Which biaxial strain in the (001) plane gives Na3LiNb4O12 (C2) a strain normal to the plane of 0.51 %, within 0.05 %? Runs with r2SCAN in the unnamed plane-wave code are used to find it. Runs are available only at -1.5, -0.75, +0.75 and +1.5 %.

The search starts at -0.75 %. The result is 0.25 %.

So far the result is too low. Because a crystal that is stretched in a plane usually gets thinner across it, the search moved to -1.5 %. That run gave 0.49 %. This is within the tolerance of the target, so the search stops.